Finding the biaxial strain in the (0001) plane at which LaCoO3 (R-3c) reaches a target in-plane stress

The aim of this numerical experiment is to find the biaxial strain in the (0001) plane at which the in-plane stress of LaCoO3 (R-3c) reaches 1.603 GPa, within 0.400 GPa, using MS2 calculations in VASP. Within the present set of calculations, the setting can take only the values -1, -0.5, +0.5 and +1 %, and values in between are not accessible.

Starting at +1 %, we obtain 3.579 GPa. As the current result is too high and more stretching needs more tensile stress, the search continues on the side this indicates, with -0.5 %. That run gives -1.815 GPa. The linear estimate from the last two runs places the target at roughly +0.45 %, so the next run is made at +0.5 %, the nearest setting available. It gives 1.796 GPa. With 1.796 GPa at +0.5 %, the target of 1.603 GPa is met, and the search ends after three runs.